Selecting a crystal by effective electron mass from crystals that contain arsenic

The question here is which of 9 crystals that contain arsenic has an effective electron mass of 0.53 mₑ, within 0.02 mₑ. I calculated the effective electron mass for one candidate at a time with PBE in the unnamed code. Earlier calculations provide the following values of the band gap for the candidates.

```
candidate      structure  band gap (eV)
In4AsPO10             P1           1.79
Al4In4SbAs3P4        R3m           0.68
Al3Ga3As4P2           Cm           1.30
Al5Sb2As2P            Cm           1.00
Ti4Co4Sb3As        P-43m           1.10
In2AsO5              P-1           1.60
Al2GaAs3              Cm           1.08
Al4SbAs2P           Amm2           0.71
B4SbAs2P            Pmm2           0.68
```

Earlier results for crystals that contain arsenic show that those with a larger band gap mostly have a larger effective electron mass, and I used this to guide the choice.

I began with Al2GaAs3, which gave 0.11 mₑ.

As the result was below the target, the next candidate needed a larger band gap. Al3Ga3As4P2, with 1.30 eV, gave 0.10 mₑ.

Al3Ga3As4P2 did not follow the expected trend, and its result lies further from the target. Factors other than the band gap evidently play a part. With the result too low, a larger band gap was called for, and In2AsO5 (1.60 eV) came next, giving 0.54 mₑ.

That places the crystal within the tolerance, and the search among the candidates ended there.